For Al2GaB3N6 (Amm2) I wanted the pressure at which the volume per atom reaches 9.925 Å³, within 0.050 Å³. I searched for it with PET-OMAD-S+D3(BJ) calculations in UPET. Runs can be done at 0, 1, 2, 3 and 4 GPa and at no other setting.

My first run was at 0 GPa. It gave 10.889 Å³.

At this point the result was too high. It is known that pressure lowers the volume per atom, and that told me which side to search on. The next setting was 1 GPa, with a result of 10.589 Å³.

Drawing a straight line through the last two results, I expected the target near 3.2 GPa. The closest setting I could use was 3 GPa, which gave 10.119 Å³.

Following a straight line through the last two runs leads to about 3.8 GPa. The nearest available setting, 4 GPa, gave 9.953 Å³.

Since this lies within the tolerance, no further runs were needed. The search took four runs in total.